The question: which of 9 crystals of four elements has a bulk modulus of 40 GPa, within 1 GPa? The bulk modulus is calculated with PET-OMAD-S in UPET 0.3.1, one candidate at a time. Earlier calculations give the mean nearest-neighbour distance of each candidate. The table lists these values.

\begin{tabular}{lr}
\hline
candidate & mean nearest-neighbour distance (Å) \\
\hline
MgZn2CdS4 (R3m) & 2.363 \\
Al4SbAs2P (Cm) & 2.441 \\
Na2HgSI (P4/mmm) & 2.840 \\
AlGa2InS6 (R3) & 2.396 \\
MgAu2SnSe4 (C2/m) & 2.629 \\
ZnCd3Te2Se2 (Cmm2) & 2.586 \\
ScSnSe2I (I-4m2) & 2.733 \\
ZnCd2Te2Se (P3m1) & 2.646 \\
GaIn2SbP2 (P3m1) & 2.538 \\
\hline
\end{tabular}

Earlier results on crystals of four elements help here. Where the mean nearest-neighbour distance is larger, the bulk modulus is mostly lower. The next candidate is chosen on this basis.

1. We start with GaIn2SbP2. The result is 56 GPa.
2. The last result is too high. So the next candidate has a larger mean nearest-neighbour distance: MgAu2SnSe4, at 2.629 Å. It gives 53 GPa.
3. The result is too high. ScSnSe2I has a larger mean nearest-neighbour distance, namely 2.733 Å. It comes out at 40 GPa.

The target was 40 GPa. This crystal meets it, so the search stops here.